For 12 films that contain gallium, the task is to find one whose electron affinity equals 3.646 eV within 0.070 eV, by calculating the electron affinity of single candidates in VASP with HSEsol. All structures were relaxed beforehand with PBEsol, and these geometries were kept for the present calculations.

The table below lists the band gap of the candidates, as determined in earlier calculations.

| candidate | crystal structure | film | band gap (eV) |
|---|---|---|---|
| GaIn2As3(11-20) | P3m1 | 4.2 Å | 2.158 |
| GaCuO2(11-20) | P6_3/mmc | 4.5 Å | 2.003 |
| Ga2BiAs(110) | – | 9 Å, As at the surface | 0.435 |
| Ga3SbAsP(11-20) | P3m1 | 4.1 Å | 2.087 |
| GaAlSb2(11-20) | R3m | 4.3 Å | 1.815 |
| GaAs(110) | zinc blende | 12.1 Å | 1.486 |
| ScAl2Ga3N6(10-10) | P31m | 14.5 Å | 3.582 |
| Ga2In2AsPN2(11-20) | – | 7 Å, P at the surface | 0.375 |
| Sc2AlGaN4(11-20) | P3m1 | 8.3 Å | 3.146 |
| Al3Ga2As3P2(100) | Imm2 | 7.9 Å | 1.729 |
| Ga3AlN4(010) | Cm | 6.3 Å | 3.309 |
| Y2ScGaN4(010) | Cm | 8.1 Å | 1.409 |

For films that contain gallium, earlier results indicate that the electron affinity is mostly smaller where the band gap is larger. The candidates are chosen on this basis. The search begins with Al3Ga2As3P2(100), giving 4.062 eV. Since the value was above the target, Ga3SbAsP(11-20) was tried next, with a larger band gap of 2.087 eV. The result was 3.572 eV. A straight line through the last two results put the target at a band gap of about 2.033 eV. Of the remaining candidates, GaCuO2(11-20) came nearest (2.003 eV) and gave 3.639 eV. This is within the tolerance of the target, so this crystal is the one sought, and the search was ended after three runs.